At which biaxial strain in the (0001) plane does the density of KZnP (P6_3/mmc) come to 3.050 g/cm³, within 0.007 g/cm³? This is answered with calculations in VASP 6.6.1, using PBE. Calculations are available only at -1, 0, +1 and +2 %.

The first setting tried is 0 %. The calculation gives 3.004 g/cm³. At this point the value is too low. The relevant fact is that stretching a crystal usually lowers its density. This points to −1 % as the next setting. The run gives 3.053 g/cm³. That meets the target of 3.050 g/cm³. No further runs are needed. By interpolation, the setting for exactly 3.050 g/cm³ is about −0.94 %.